Target: an estimated Vickers hardness of 2.45 GPa ± 0.10 GPa. Candidates: 10 crystals that contain arsenic. Method: SevenNet-l3i5, SevenNet, one candidate per run.

Values of bulk modulus from earlier calculations are given for all candidates in the table below.

| candidate | bulk modulus (GPa) |
|---|---|
| Al3SbAs2 (C222_1) | 60.35 |
| AlInAsP (P3m1) | 62.14 |
| Ga3SbAs2 (P3m1) | 52.41 |
| In2SbAs (P-4m2) | 41.30 |
| GaIn3Sb2As2 (R3m) | 40.17 |
| AlGa2In2As5 (R3m) | 55.00 |
| Al2SbAs (P-4m2) | 58.38 |
| Ga7SbAs2P4 (Cm) | 64.16 |
| Al4AsP3 (Amm2) | 82.02 |
| Al2GaBAs4 (Cm) | 65.09 |

Within crystals that contain arsenic, the bulk modulus and the estimated Vickers hardness have so far tended to rise together, those with a higher bulk modulus mostly having a higher estimated Vickers hardness. This informs the selection.

First to be calculated is AlGa2In2As5, with 4.05 GPa.

This is too high, so a crystal with a lower bulk modulus is taken next: GaIn3Sb2As2, with 40.17 GPa. It gives 2.51 GPa.

The crystal sought has thus been found, and the search is complete.